## Biaxial strain in the (001) plane needed for a given strain normal to the plane in Al2Ag2SeS3 (C2)

Runs with PBEsol in VASP are used to find the biaxial strain in the (001) plane at which Al2Ag2SeS3 (C2) reaches a strain normal to the plane of -1.5 %. A deviation of up to 0.4 % is accepted. The runs are limited to -3, -1.5, +1.5 and +3 %.

A run at -1.5 % comes first. It gives 1.8 %. The value so far is too high. We know that a crystal that is stretched in a plane usually gets thinner across it. This points to +3 % as the next setting. It gives -3.6 %. The last two runs, joined by a straight line, hit the target near +1.2 %. The closest available setting is +1.5 %, which gives -1.8 %. This falls within the tolerance of the target value, -1.5 %. The search ends after three runs.